## The biaxial strain in the (001) plane at which HfO2 (P4_2/nmc) reaches the wanted density

Our aim was to tune the biaxial strain in the (001) plane until the density of HfO2 (P4_2/nmc) came within 0.040 g/cm³ of 10.441 g/cm³. All runs were done in CP2K with rev-vdW-DF2. The runs were limited to 0, +1.5, +3 and +4.5 %, so no other settings were available to us.

At 0 %, the result is 10.713 g/cm³.

So far the value is too high. We know that stretching a crystal usually lowers its density, so the next step was +1.5 %, which gave 10.459 g/cm³.

We stopped here, since this result is within the tolerance. In total the search took two runs.